Calculations with HSE06 in the unnamed code are carried out at several values of the biaxial strain in the (100) plane until the density of SrCuO2 (P4/mmm) lies within 0.01 g/cm³ of 5.94 g/cm³. Calculations are available at the following settings only: -3.6, -2.4, -1.2 and 0 %.

The search begins at 0 %, which gives 5.77 g/cm³. Given that stretching a crystal usually lowers its density, a value that is too low points towards -1.2 %. The run at that setting gives 5.85 g/cm³. The straight line through the two most recent results meets the target at about -2.6 %. The nearest possible setting is -2.4 %, and it gives 5.94 g/cm³. The result meets the target within the tolerance, and the search stops here, after three runs.